We look for the strain along [0001] under uniaxial stress that gives Li2TiWO6 (R3) a transverse strain of -0.31 %, to within 0.06 %, using MACE-MPA-0 in MACE. The setup allows runs at -2.4, -1.2, +1.2 and +2.4 % and at no other settings.

At +2.4 % the calculation returns -0.52 %. So far the value is too low, and a crystal that is stretched in one direction usually shrinks across it. This points to +1.2 % as the next setting. It gives -0.27 %. The result falls within the tolerance, and the search ends.